Which of the 10 crystals with the rock-salt structure reaches a lattice parameter a of 4.185 Å, within 0.070 Å? The candidates are calculated in turn with RPBE+D4, using the unnamed code.

The mean atomic mass is already known for each candidate and is listed below.

| candidate | mean atomic mass (u) |
|---|---|
| ZrN | 52.6 |
| FeO | 35.9 |
| HgS | 116.3 |
| MgO | 20.2 |
| WC | 97.9 |
| NaCl | 29.2 |
| NiO | 37.3 |
| ZrC | 51.6 |
| SnSe | 98.8 |
| SnSb | 120.2 |

Earlier results for crystals with the rock-salt structure show that those with a higher mean atomic mass mostly have a larger lattice parameter a. This guides the choice of the next candidate. The calculation for SnSe, the first candidate, yields 5.946 Å. The value is above the target, which points to a lower mean atomic mass. Accordingly, MgO (mean atomic mass 20.2 u) is calculated and gives 4.232 Å. This agrees with the target of 4.185 Å within the tolerance, which identifies the crystal sought after two runs.